Target band gap of Ge3Sn3N8 (R-3m): scan over biaxial strain in the (0001) plane

The question was at which biaxial strain in the (0001) plane the band gap of Ge3Sn3N8 (R-3m) would come to 0.81 eV, with a tolerance of 0.02 eV. Calculations with PBEsol in VASP were used to answer it. The available settings were 0, +0.75, +1.5 and +2.25 %, and no runs were made at other values.

At 0 %, the first calculation gave 0.90 eV.

The opening run sat at one end of the range of settings, and its result was too high. That left settings on one side only, and the run at +0.75 % that followed gave 0.81 eV.

That result was close enough to 0.81 eV, so the search stopped after two runs.